Among 11 crystals that contain tin, a crystal with a maximum atomic spin moment of 6.6 μB ± 0.2 μB is sought. Candidates are calculated one after another using VASP at the PBE+U level. Values of volume per atom from earlier calculations are given for all candidates in the following table.

```
candidate,volume per atom (Å³)
Ni2Sn3O8 (C2),12.48
Eu5AgSn3 (P6_3/mcm),33.74
GdOs4Sn6 (I-42m),21.85
Gd5Ge2Sn2 (Cmce),27.50
Fe2AgSnF9 (C2/c),14.33
CrAg2SnO5 (P1),14.92
CrAg4SnO6 (P6_322),14.27
Gd5Zn2Sn (I4/mcm),27.48
CrGe2Sn7O20 (C2/m),11.74
MnZnSnO4 (Pnma),13.14
EuPt4Sn4 (P6_3/mmc),22.64
```

For crystals that contain tin, earlier results indicate that the maximum atomic spin moment is mostly larger where the volume per atom is larger. The candidates are chosen on this basis.

The search begins with CrAg4SnO6, giving 3.0 μB.

As the last result is too low, Gd5Zn2Sn, with a larger volume per atom (27.48 Å³), was calculated next and gave 7.1 μB.

As the last result is too high, EuPt4Sn4, with a smaller volume per atom (22.64 Å³), was calculated next and gave 6.7 μB.

With this result inside the tolerance, the search among the crystals was concluded after three runs.